Choosing the biaxial strain in the (10-10) plane that gives AlGa2N3 (P3m1) a wanted band gap

This search concerns AlGa2N3 (P3m1) and its band gap. The target is 3.005 eV, with a tolerance of 0.030 eV. The setting to vary is the biaxial strain in the (10-10) plane, and the runs use HSE06@PBE in GPAW 26.7.0. All structures had already been relaxed with PBE. This is a different method from the one used for the values. The available settings are limited to -1.2, 0, +1.2 and +2.4 %.

The first run is at 0 %. It gives 3.441 eV. This value is too high. One run does not show which way to go. A second run is therefore made at -1.2 %. It gives 3.541 eV.

The direction was wrong. The next run goes the other way, to +1.2 %. It gives 3.216 eV. The last two runs define a straight line. That line meets the target at about +2.8 %. The next run is at the nearest available setting, +2.4 %, and gives 2.990 eV. This is within the tolerance of the target. The search stops here.